## Setting the mean nearest-neighbour distance of MgCd2HgSe4 (I-42m) by biaxial strain in the (001) plane

For MgCd2HgSe4 (I-42m), we look for the biaxial strain in the (001) plane that brings the mean nearest-neighbour distance to 2.594 Å, to within 0.001 Å, using OFR2 calculations in VASP 6.6.1. The available settings are limited to -2.4, -1.2, 0, +1.2 and +2.4 %.

Run one is at 0 % and comes out at 2.588 Å.

+1.2 % comes next, because the value is too low and stretching a crystal usually moves its atoms apart. This run gives 2.594 Å.

That falls within tolerance, which finishes the search in two runs.